# Worked solution: matching the band gap of H12C22SN2O2 (P-1) by choice of pressure

I search for the pressure at which the band gap of H12C22SN2O2 (P-1) comes to 1.11 eV, accepting a deviation of 0.02 eV. Each run is an HSE06+D3(BJ) calculation in VASP 6.6.1. Before these calculations, I relaxed the crystal structures with rVV10. I can only carry out calculations at 0, 1, 2, 3 and 4 GPa and at no other setting.

At 0 GPa I obtain 1.57 eV. Starting from the extreme setting gave a value that is too high, so I move inward to 2 GPa. The result is 1.31 eV. I draw a straight line through the last two results. It meets the target near 3.5 GPa, so I run at 4 GPa, the closest setting, and get 1.12 eV. That is close enough to the target of 1.11 eV, and I stop.